Refractive index among crystals that contain sulfur

Here the candidates are 11 crystals that contain sulfur, and the target is a refractive index of 2.836 within 0.060. We compute it with PBE+D3(BJ) in VASP 6.6.1 for one crystal at a time.

The band gap of every candidate is already known from previous calculations. The values are collected here:

```
candidate	structure	band gap (eV)
BiSBr	Pnma	1.9
MoS2	P6_3/mmc	0.8
ZrSn2S6	P-3m1	0.9
LiS2ClO2	Imm2	1.9
ScGaS3	P3m1	1.3
BiSCl	Pnma	1.8
SiSeS	Pbcm	2.0
ZnSnS2	Cm	1.1
SnS2	P6_3mc	1.1
MoSeS	P6_3mc	0.7
CsNaS	P4/nmm	2.7
```

Among crystals that contain sulfur, a larger band gap has so far mostly gone with a lower refractive index. This guides the choice of the next candidate.

The first calculation, for LiS2ClO2, gives 1.796.

The result is below target, so MoS2, with a smaller band gap of 0.8 eV, is next. It gives 3.569.

Drawing a straight line through the last two results, we expect the target at a band gap of roughly 1.3 eV. We take ScGaS3 (1.3 eV) and obtain 2.644.

With the value too low, the next choice is SnS2, which has a smaller band gap of 1.1 eV and gives 2.808.

We have found the crystal we were looking for, after four runs.